This search covers 11 crystals of space group P-3m1. The goal is a Debye temperature of 139 K within 20 K, and we calculate candidates one at a time using PBEsol in Quantum ESPRESSO 7.5.

For each candidate, the volume per atom from earlier calculations is as follows.

\begin{tabular}{lr}
\hline
candidate & volume per atom (Å³) \\
\hline
SrCa2P2 & 27.671 \\
Li6I3N & 19.270 \\
CaAl2C2 & 12.822 \\
Sc2Ga3InN6 & 10.488 \\
SrAl2C2 & 13.922 \\
MgAl2C2 & 11.387 \\
BaAl2C2 & 15.053 \\
SrCa2Te3 & 32.726 \\
HfTi2N3 & 10.030 \\
Ba2SrHg3 & 32.901 \\
Al3RhRu2 & 13.130 \\
\hline
\end{tabular}

For crystals of space group P-3m1, earlier calculations suggest that the volume per atom and the Debye temperature tend to move in opposite directions: a larger volume per atom mostly means a lower Debye temperature. That guides which candidate to try. To start, we calculate HfTi2N3 and get 705 K. Being too high, this points towards a larger volume per atom. The candidate SrCa2Te3, with a volume per atom of 32.726 Å³, gives 235 K. The value lies above the target, and Ba2SrHg3, whose volume per atom of 32.901 Å³ is larger, is tried next. The result is 147 K. This is the crystal we were looking for, so the search stops here.